At what pressure does the minimum direct gap of SiGe (zinc blende) come to 1.825 eV (within 0.020 eV)? To find out, we ran LDA calculations in the unnamed code. Only a fixed set of settings is available for runs, namely 0, 1, 2, 3 and 4 GPa.

The first run, at 0 GPa, gives 1.714 eV. With the first run at one end of the range and its value too low, the remaining choices all lie on one side. Running 2 GPa gives 1.949 eV. A linear estimate based on the last two runs lands at about 0.9 GPa. The run at the nearest setting, 1 GPa, gives 1.834 eV. The target of 1.825 eV is met within the tolerance, and the search ends here.

Below is the complete run log for this search, in the order the runs were made.

```
pressure (GPa)  minimum direct gap (eV)
0                                 1.714
2                                 1.949
1                                 1.834
```